**Finding the biaxial strain in the (001) plane that gives Ba4Ti5PbO15 (P4/mmm) a chosen density**

This section asks what biaxial strain in the (001) plane brings the density of Ba4Ti5PbO15 (P4/mmm) to 6.446 g/cm³. A tolerance of 0.009 g/cm³ applies, and the calculations use PET-MAD-S 1.6 in UPET 0.3.1. No settings other than 0, +0.75, +1.5 and +2.25 % can be run.

A first run at 0 % gives 6.508 g/cm³.
Because stretching a crystal usually lowers its density, the search can respond to a value that is too high in a definite way. It continues with +0.75 %. That run gives 6.445 g/cm³.
This result is within the tolerance. No further run is needed.